The pressure at which Pb3Te2Se (P-3m1) has a band gap of 0.82 eV (tolerance 0.01 eV) is determined from a series of r2SCAN calculations with VASP. The crystal structures were relaxed beforehand with PBE. Calculations are available only at 0, 1, 2 and 3 GPa.

The search begins at 0 GPa with a result of 0.97 eV.
Run 1 was placed at a boundary setting and returned a value above the target. All remaining candidates lie on one side of it. The next run, at 2 GPa, returned 0.87 eV.
A straight line through the last two runs reaches the target at about 3.0 GPa. The nearest available setting is 3 GPa, which gives 0.82 eV.
The deviation from the target 0.82 eV is within the tolerance, so the search stops here.